# Searching films with (100) faces for a target electron affinity

This search covered 9 films with (100) faces and sought an electron affinity of 3.85 eV, within 0.10 eV. Each candidate was calculated individually with PBE using CP2K 2026.2. Prior to these calculations, the structures were relaxed with LDA.

The band gap of each candidate, known from earlier calculations, is listed below.

| candidate | crystal structure | film | band gap (eV) |
|---|---|---|---|
| Si2GeSn(100) | Pmma | 6.0 Å, H-capped | 0.8 |
| HfTiO4(100) | P-42_1m | 9.3 Å | 3.0 |
| SrTiO3(100) | I4/mcm | 10.9 Å | 2.6 |
| Sc2SeS2(100) | I-4m2 | 3.8 Å | 1.5 |
| CaMoS2Cl(100) | I-4m2 | 7.6 Å | 0.2 |
| ScInN2(100) | C2/m | 13.6 Å | 1.6 |
| HfO2(100) | P4_2/nmc | 19.5 Å | 3.9 |
| ScIn3Te4(100) | I-42m | 4.1 Å | 0.7 |
| Cs2TiIBrCl4(100) | I4mm | 14.8 Å | 1.3 |

The selection relied on a trend observed earlier for films with (100) faces: where the band gap was larger, the electron affinity was mostly smaller.

1. First, 4.48 eV was obtained for Sc2SeS2(100).
2. As the result was too high, SrTiO3(100) followed, with a larger band gap of 2.6 eV. It gave 3.79 eV.

The search among crystals ended here, as this candidate matched the target within the tolerance.